We run GPAW with SCAN on MgZnO2 (R3m) and change the pressure until the band gap lands on 2.281 eV, within 0.010 eV. We don't relax the structures in these runs. That step uses PBE, a different method, and happens first. The settings we can actually compute are 0, 3, 6 and 12 GPa, and that is the full list.

At 0 GPa, our first calculation gives 2.065 eV. Starting at an end of the range, we get a value that is too low. That leaves one direction to search in. 3 GPa comes next and gives 2.127 eV. A straight line through our last two results says about 10.5 GPa. We pick 12 GPa, the setting nearest to it, and get 2.286 eV. We now hit 2.281 eV within the tolerance, which finishes the search after three runs.